### Finding a wanted bulk modulus among crystals of space group R3

Which of 12 crystals of space group R3 has a bulk modulus of 94.93 GPa, to within 4.00 GPa? We calculate the bulk modulus one candidate at a time with SevenNet-l3i5+D3(BJ) in SevenNet.

Earlier calculations give the mean nearest-neighbour distance for every candidate, as listed here.

| candidate | mean nearest-neighbour distance (Å) |
|---|---|
| Y2AlGa3In2O12 | 2.03 |
| HfZn2SiO6 | 1.87 |
| Y2ScInO6 | 2.13 |
| LuAlGa2S6 | 2.41 |
| LaYI6 | 3.04 |
| ScAlGa2S6 | 2.40 |
| HfZn2PbO6 | 2.03 |
| Sc3SbO6 | 2.09 |
| LaY2AlO6 | 2.04 |
| Na2NbBiO6 | 2.07 |
| Mg2GeSnO6 | 1.96 |
| KLiTaNbO6 | 2.01 |

For crystals of space group R3, earlier results suggest that as the mean nearest-neighbour distance rises, the bulk modulus tends to fall. That helps in choosing which candidate to try. The first candidate is HfZn2PbO6, and its bulk modulus comes out as 153.33 GPa. We need a lower value, so we choose ScAlGa2S6 with its larger mean nearest-neighbour distance of 2.40 Å. It gives 92.59 GPa. So this is the crystal that matches the target of 94.93 GPa, and the search ends.